**Finding the biaxial strain in the (0001) plane that gives Mg4TeSe3 (R3m) a target density**

Search for Mg4TeSe3 (R3m): at what biaxial strain in the (0001) plane is the density equal to 3.481 g/cm³, within 0.007 g/cm³? Each run is a SevenNet-0 calculation in SevenNet. Runs are available only at -3, -2, -1 and 0 %.

At 0 %, the first run gives 3.348 g/cm³. So far the value is too low. The search moves to −2 % because stretching a crystal usually lowers its density. Result: 3.437 g/cm³. A linear estimate from the last two runs puts the target at about −3.0 %. The next run is at −3 %, the nearest setting. Result: 3.485 g/cm³. This is within the tolerance. The search ends.